Finding the biaxial strain in the (001) plane that gives Ge4TeSeS2 (Pm) a target band gap

At what biaxial strain in the (001) plane does the band gap of Ge4TeSeS2 (Pm) reach 0.922 eV, within 0.030 eV? We answer this with r2SCAN calculations in GPAW 26.7.0. The geometries used here come from an earlier relaxation with rev-vdW-DF2. Calculations can only be run at the following settings: -2, -1, 0, +1 and +2 %.

We started at −2 %, which gives 0.241 eV. Starting from an extreme setting gave a value below the target. That leaves only the settings on one side, and −1 % comes next, at 0.452 eV. Drawing a straight line through the last two results suggests about +1.2 %. The nearest setting we can use is +1 %, giving 0.917 eV. That meets the tolerance, and the search finishes after three runs.